## Search for a target Sommerfeld coefficient among crystals that contain carbon

The Sommerfeld coefficient of 10 crystals that contain carbon is calculated one candidate at a time, with PBEsol+DMFT in w2dynamics 1.1.5 on the bands of Quantum ESPRESSO 7.5, until one comes within 0.07 mJ/(K²·mol of atoms) of 1.05 mJ/(K²·mol of atoms). The structures used here had been relaxed previously with a separate method, r2SCAN. The DMFT results are for the paramagnetic state at 600 K. The table below lists the quasiparticle mass enhancement of each candidate as obtained in earlier calculations.

| candidate | structure | mass enhancement |
|---|---|---|
| TaVC2 | P4/mmm | 1.220 |
| WMoSiC | Pmm2 | 1.060 |
| AlFe6SnC2 | Fm-3m | 2.335 |
| Nb2AlC | R-3m | 1.083 |
| Mo2C | CdI2 type | 1.106 |
| Ti2Ta2CN | P3m1 | 1.144 |
| Ti3GeC2 | P6_3/mmc | 1.093 |
| ZrNb3C4 | Cmmm | 1.049 |
| TaAlMoC | P-6m2 | 1.063 |
| TiMo3CN3 | P3m1 | 1.161 |

Previous results for crystals that contain carbon show quasiparticle mass enhancement and Sommerfeld coefficient rising together in most cases, those with a larger quasiparticle mass enhancement having a larger Sommerfeld coefficient. This was used to direct the search. The search begins with AlFe6SnC2, which gives 11.76 mJ/(K²·mol of atoms). This result is too high, so a crystal with a smaller quasiparticle mass enhancement is taken next: Nb2AlC, with 1.083. It gives 1.37 mJ/(K²·mol of atoms). The result lies above the target, so ZrNb3C4, whose quasiparticle mass enhancement is smaller at 1.049, is calculated next. It yields 1.07 mJ/(K²·mol of atoms). Its value lies within the tolerance, and it is thus the crystal sought.